Finding the biaxial strain in the (0001) plane at which Sr2TaBiO6 (R-3) reaches a given minimum direct gap

The aim was to find the biaxial strain in the (0001) plane at which the minimum direct gap of Sr2TaBiO6 (R-3) reached 3.308 eV, within 0.010 eV. Calculations with HSE06 in VASP were used to answer this. The crystal structures had been relaxed with PBEsol before these calculations. Runs were possible only at the following settings: 0, +1, +2 and +3 %.

Starting at 0 %, the calculated value was 3.450 eV.

A value that was too high came from the first run, which had used the setting at the end of the range. The search therefore continued with +2 % on the only side left, and this run gave 3.311 eV.

The tolerance was met at this point, and the search ended.